This section looks among 14 crystals that contain lithium for one whose density lies within 0.20 g/cm³ of 3.96 g/cm³. Each candidate was calculated in turn with PBEsol in GPAW 26.7.0.

The following table gives the known mean atomic mass for every candidate.

| candidate | mean atomic mass (u) |
|---|---|
| KLiHgTe2 (I-4m2) | 100 |
| Li3Mg2Bi2 (C2/m) | 70 |
| SrLi3 (Fm-3m) | 27 |
| NaLiTa2O6 (P4/mmm) | 49 |
| LiCdAs (half-Heusler) | 65 |
| Li3Sb (Fm-3m) | 36 |
| LiLaAg4Ge4 (P4mm) | 87 |
| LiGaTe2 (I-42d) | 83 |
| LiGa2AgS4 (I-42m) | 48 |
| CaLi6Cl8 (Fm-3m) | 24 |
| LiGaSeS (Pmn2_1) | 47 |
| Li3Zn2Bi2 (C2/m) | 81 |
| LiZr (P4/nmm) | 49 |
| LiZn3Ag4 (Im-3m) | 79 |

The choice was guided by earlier results for crystals that contain lithium, in which a higher mean atomic mass mostly came with a higher density.

1. I began with KLiHgTe2, which gave 5.55 g/cm³.
2. The value was too high. Li3Zn2Bi2 has a lower mean atomic mass (81 u) and gave 6.85 g/cm³.
3. Against expectation, Li3Zn2Bi2 moved the value away from the target, and the mean atomic mass is therefore not the whole story. To bring the value down, I chose LiGaSeS, whose mean atomic mass is lower at 47 u. Its result was 3.59 g/cm³.
4. This is too low, so I turned to a crystal with a higher mean atomic mass: NaLiTa2O6, whose mean atomic mass is 49 u. It gave 6.61 g/cm³.
5. With the result too high, a lower mean atomic mass was called for, and LiGa2AgS4 (48 u) came next, giving 3.87 g/cm³.

This crystal is the one that was sought, and the search ended after five runs.